**Searching among crystals of four elements for a wanted density**

My aim was to find a crystal among 14 crystals of four elements with a density of 11.387 g/cm³, allowing a deviation of 0.300 g/cm³. Each candidate was calculated separately with PBE in CP2K. I started from the known mean atomic mass of the candidates, listed below.

```
candidate    structure  mean atomic mass (u)
AgAuPd6Sn4       P-3m1                118.18
BaSr2Sn3O9       P-3m1                 54.18
K2SnPbBr6       P4/mmm                 88.35
TaWSiC            P3m1                101.22
LuYH6O6            P-6                 26.14
Ca2TiTaO6         I4/m                 40.50
Ta3Ni3SiGe2        P-6                 99.14
Rb2SnPbBr6      P4/mmm                 97.63
CaLaNi2S6        Fm-3m                 48.87
CaTiSeO2        P4/mmm                 39.78
Y2VGaO7             Cm                 37.32
TaWMoAs3          Amm2                114.25
MgCdSe2O8         C2/m                 35.22
Ga3InAs2N2          Pm                 62.73
```

For crystals of four elements, earlier results suggest that the density is mostly higher when the mean atomic mass is higher. I used this rule to pick candidates. I began the search with Y2VGaO7 and obtained 4.171 g/cm³. Since the result was below the target, I moved to a higher mean atomic mass and tried TaWSiC (101.22 u), which gave 12.722 g/cm³. I drew a straight line through my last two results, which reaches the target at a mean atomic mass of roughly 91.24 u. I therefore chose K2SnPbBr6, whose mean atomic mass is 88.35 u, and got 3.482 g/cm³. The straight line through the two most recent results meets the target at a mean atomic mass of about 99.36 u. The nearest candidate still left was Ta3Ni3SiGe2 (99.14 u), which gave 11.596 g/cm³. So this is the crystal I was searching for, and I stopped at this point.